Matching a target formation energy within a set of crystals of space group P-4m2

Target: a formation energy of −3.23 eV/atom, within 0.05 eV/atom, among 10 crystals of space group P-4m2. Each candidate is calculated in turn with revPBE in the unnamed plane-wave code. Known volume per atom of the candidates, from previous calculations:

| candidate | volume per atom (Å³) |
|---|---|
| Sc2Fe3Ru3C2 | 12.7 |
| In2SbP | 32.0 |
| Sc2Co3Ru3C2 | 12.5 |
| In2AsP | 28.6 |
| Sc2Ni3Ru3C2 | 12.8 |
| Sc2Pd3Ru3C2 | 14.2 |
| Zr3HfS8 | 21.2 |
| Sc2Cu3Ru3C2 | 13.3 |
| Zr3HfO8 | 11.8 |
| In2PN | 21.3 |

Earlier results for crystals of space group P-4m2 show that those with a larger volume per atom mostly have a higher formation energy. This was used to guide the choice.

The first candidate is Sc2Pd3Ru3C2, with a formation energy of −0.27 eV/atom. Since the last value exceeds the target, a candidate with a smaller volume per atom is chosen. Zr3HfO8 (11.8 Å³) gives −3.21 eV/atom. This crystal meets the target. The search was completed in two runs.